### Finding the biaxial strain in its plane at which GaTe (single layer) reaches a target maximum zone-centre phonon frequency without LO shift

For GaTe (single layer), the aim is to find the biaxial strain in its plane at which the maximum zone-centre phonon frequency without LO shift comes to 285.4 cm⁻¹, within 0.5 cm⁻¹, using PBEsol calculations in GPAW 26.7.0. Within this work, runs are possible at -1, 0, +1 and +2 % and at no other settings.

With -1 % as the first setting, the result is 291.6 cm⁻¹. A value that is too high at an end of the range leaves just one direction to go. So the search moves to +1 %. This run gives 285.6 cm⁻¹. Here the tolerance is met, and the search stops after two runs in total.